Using r2SCAN in VASP, I looked for the biaxial strain in the (010) plane at which the minimum direct gap of Zr2HfTiO8 (Cm) equals 3.480 eV to within 0.004 eV. Only the following settings could be computed: -0.75, 0, +0.75 and +1.5 %.

The first calculation, at 0 %, comes out at 3.507 eV. That is too high, and one run does not tell me which way to go, so I tried +0.75 % next. It gives 3.480 eV. That result lies within the tolerance, so two runs were all it took.